Goal: a density of states near the Fermi level of 0.498 states/eV per atom for Hf4TiC5 (C2/m), within 0.020 states/eV per atom, by varying the thickness of a film with (100) faces. All runs use PBE in CP2K 2026.2. Geometries were relaxed with PBEsol in a preceding step. Only the settings 4.6, 9.3, 13.9 and 18.6 Å are available for runs.

Run 1 at 13.9 Å: 0.343 states/eV per atom. This is too low, and one run does not show which way to go, so a second run is made at 4.6 Å. It gives 0.777 states/eV per atom. Next run at 9.3 Å, between 4.6 Å and 13.9 Å, which bracket the target. It gives 0.500 states/eV per atom. This meets the target 0.498 states/eV per atom within the tolerance. The search ends here, after three runs.